The aim was to find the share of Zn replaced by Cd at which the shear modulus of Zn5Te2Se2S (Cm) reached 18.0 GPa, within 0.5 GPa. Calculations with PET-OMat-S in UPET were used. Runs were possible only at 0, 20, 60, 80 and 100 %.

The search started at 80 %, which gave 16.6 GPa. One run below the target left the direction open, so the next was made at 20 %. It gave 22.7 GPa. A linear estimate from the last two runs put the target near 66 %. The run at 60 %, the closest setting available, gave 18.0 GPa. That met the target of 18.0 GPa within the tolerance, which closed the search.

All runs described above are listed below in the order in which they were made.

| share replaced (%) | shear modulus (GPa) |
|---|---|
| 80 | 16.6 |
| 20 | 22.7 |
| 60 | 18.0 |